Searching among crystals that contain nitrogen for a chosen elastic constant C11

Among 15 crystals that contain nitrogen, the task is to identify a crystal whose elastic constant C11 equals 409.7 GPa within 20.0 GPa. Each candidate in turn is calculated with MACE-MPA-0 in MACE. Earlier calculations provide the formation energy of each candidate, and the table below summarises them.

| candidate | structure | formation energy (eV/atom) |
|---|---|---|
| Nb4CS2N | P-3m1 | -0.908 |
| Ga5AsP2N2 | I-4m2 | -0.227 |
| ZrHf2WN4 | P3m1 | -1.353 |
| Zr2HfTaN4 | P-6m2 | -1.577 |
| TiTaNb2N4 | R-3m | -1.175 |
| Fe2Co2N | P4/mmm | -0.015 |
| HfMoCN | P-6 | -0.557 |
| Ti3CN2 | P-3m1 | -1.506 |
| SiSn2N4 | spinel | -0.124 |
| TiTa4NbC2N4 | P3m1 | -0.825 |
| RuMoN2 | R-3m | 0.266 |
| Cr6IrRuN2 | P4/mmm | -0.260 |
| Zr5Hf3N8 | P3m1 | -1.730 |
| Ti2Mo2CN | I-4m2 | -0.570 |
| Ga6As3P2N | P3m1 | -0.261 |

The choice was guided by a trend seen in earlier results for crystals that contain nitrogen, namely that a higher formation energy mostly comes with a lower elastic constant C11. For TiTaNb2N4, the first candidate, the elastic constant C11 is 464.1 GPa. The value exceeds the target, and the search therefore moves to a higher formation energy. For TiTa4NbC2N4, with a formation energy of -0.825 eV/atom, the result is 547.1 GPa. The result for TiTa4NbC2N4 moved away from the target, contrary to the rule of thumb, which shows that the formation energy is not the only factor. The search nevertheless continues. With the result too high, Ga5AsP2N2 is chosen next for its higher formation energy of -0.227 eV/atom. It gives 124.9 GPa. A straight line through the last two results puts the target at a formation energy of about -0.630 eV/atom. Of the remaining candidates, Ti2Mo2CN comes nearest, with -0.570 eV/atom, and it gives 417.9 GPa. This value meets the target within the tolerance, so this crystal is the one being looked for.